Tuning the mean nearest-neighbour distance of ScNbC2 (R-3m) through the biaxial strain in the (0001) plane

To find the biaxial strain in the (0001) plane at which ScNbC2 (R-3m) attains a mean nearest-neighbour distance of 2.2786 Å, within 0.0006 Å, we performed a series of SevenNet-0 calculations with SevenNet 0.13.0. Since runs are possible only at -0.5, 0, +0.5 and +1 %, the answer is restricted to these values.

At 0 %, the initial run gives 2.2741 Å. It is known that stretching a crystal usually moves its atoms apart. As the current result was too low, this pointed to +0.5 % as the next setting, and the run there gave 2.2783 Å. The calculation at +0.5 % gives 2.2783 Å, which satisfies the target of 2.2786 Å. In total, two runs were needed.